We want to find the biaxial strain in its plane at which As2Se3 (single layer) has an electron affinity of 4.50 eV, to within 0.03 eV, using HSE06@PBE calculations in GPAW. These calculations start from structures previously relaxed with r2SCAN. Calculations are available only at the following settings: -1.2, 0, +1.2 and +2.4 %.

We begin at 0 % and obtain 4.22 eV.

That falls short of the target. To learn which direction helps, we make a second run at +1.2 %, which gives 4.40 eV.

From a linear estimate based on the last two runs, the target should be reached near +1.9 %. The closest setting we can use is +2.4 %, and it yields 4.57 eV.

Between +1.2 % and +2.4 % the result passes through 4.50 eV, but no available setting lies close enough to it. The best we can offer is +2.4 %, which gives 4.57 eV. If the results change linearly between the two settings, the target would be met at about +1.9 %.